Calculations with G0W0@PBE in VASP 6.6.1 are used to find which of 10 crystals of space group R3m has a minimum direct gap of 3.3 eV, within 0.1 eV. They are made for one candidate at a time. A word on the structures: they were relaxed with PBE+D3(BJ) before the calculations reported here. Before any calculation, we have the mean atomic mass of each candidate, as listed below.

| candidate | mean atomic mass (u) |
|---|---|
| NaAsNF | 32.7 |
| LiYPCl | 40.6 |
| Mg2PI | 51.6 |
| SbAsTe2S | 96.8 |
| SiPbP2 | 74.3 |
| WSeS | 98.3 |
| LiLaH2F2 | 31.0 |
| MoSe2 | 84.6 |
| Sc2Te2Se | 84.8 |
| ScAsTe2Se | 90.8 |

Within crystals of space group R3m, earlier results show a higher mean atomic mass mostly paired with a smaller minimum direct gap, and this is what guides the choice here.

1. The search starts with SbAsTe2S. Its minimum direct gap is 0.4 eV.
2. Since the value is too low, the next candidate is LiLaH2F2, with a lower mean atomic mass of 31.0 u. Its result is 4.6 eV.
3. A straight line through the last two results puts the target at a mean atomic mass of about 51.4 u. Of the remaining candidates, Mg2PI comes nearest, at 51.6 u, and it gives 2.2 eV.
4. A straight line through the last two points meets the target at a mean atomic mass of about 42.2 u. The nearest candidate left, LiYPCl with 40.6 u, gives 3.3 eV.

Since the result is within the tolerance, the search has found its crystal.